For TaSiC2 (P6_3mc), a mean nearest-neighbour distance of 1.9356 Å is wanted, with a tolerance of 0.0020 Å. The thickness of a film with (10-10) faces is changed from run to run, and the mean nearest-neighbour distance is calculated each time with PBE in Quantum ESPRESSO 7.5. It should be kept in mind that runs are possible at 5.6, 8.3, 11.1 and 13.9 Å and at no other settings.

The first run is made at 8.3 Å, and a value of 1.9166 Å is obtained. So far the value is too low. One run is not enough to show which way to go, so the calculation is repeated at 11.1 Å, giving 1.9278 Å. The last step went in the right direction but not far enough. The next run is therefore made further on, at 13.9 Å, and gives 1.9344 Å. At 13.9 Å, 1.9344 Å is obtained, which is close enough to 1.9356 Å. In total, three runs were needed.

The table below summarises the runs described above, listed in the order in which they were performed.

| thickness (Å) | mean nearest-neighbour distance (Å) |
|---|---|
| 8.3 | 1.9166 |
| 11.1 | 1.9278 |
| 13.9 | 1.9344 |